Candidates are drawn from 13 crystals that contain oxygen, and for each in turn the density is calculated with PET-OMat-S in UPET. The aim is a value of 5.30 g/cm³, within 0.10 g/cm³. Each candidate's mean atomic mass, known beforehand, is given in the table below.

| candidate | structure | mean atomic mass (u) |
|---|---|---|
| FePO4 | Cmcm | 25.14 |
| MgGaInO4 | R3m | 38.98 |
| BaCaSn2O6 | Fm-3m | 51.08 |
| GdO | zinc blende | 86.62 |
| Ta2O5 | Pmmn | 63.13 |
| GeSnO4 | P-42_1m | 42.56 |
| V2ZnCdO7 | C2 | 35.61 |
| HfNbO4 | Pmmn | 55.90 |
| SrVZnO4 | I4mm | 38.28 |
| KEuHfCrO6 | F-43m | 51.75 |
| Zr2GeSnO8 | P-4m2 | 41.81 |
| KLaHf2O6 | Pmm2 | 63.10 |
| MgCd2MoO6 | I4/m | 44.11 |

For crystals that contain oxygen, earlier calculations indicate that the density is mostly higher where the mean atomic mass is higher. The selection of candidates follows this trend. GeSnO4 is taken first. Its density is 6.33 g/cm³. With the result above the target, V2ZnCdO7 follows, having a mean atomic mass of 35.61 u, which is lower. Its result is 4.30 g/cm³. The straight line through the two most recent results meets the target at a mean atomic mass of about 39.03 u. Nearest of the rest is MgGaInO4, at 38.98 u, with a result of 5.35 g/cm³. As the value meets the target of 5.30 g/cm³ within the tolerance, the search ends with this crystal.